**Finding the strain along [100] under uniaxial stress at which CdPb5Te6 (C2/m) reaches a target mean nearest-neighbour distance**

Calculations with PBEsol in VASP 6.6.1 determine at which strain along [100] under uniaxial stress the mean nearest-neighbour distance of CdPb5Te6 (C2/m) reaches 3.1204 Å within 0.0007 Å. Calculations are available only at -2, -1, 0, +1 and +2 %.

At 0 %, the first run yields 3.1139 Å.

The current value is too low, and stretching a crystal usually moves its atoms apart. Accordingly, +2 % is tried next and yields 3.1205 Å.

This lies within tolerance, so the search stops after two runs.

Interpolation between the runs places exactly 3.1204 Å at about +1.97 %.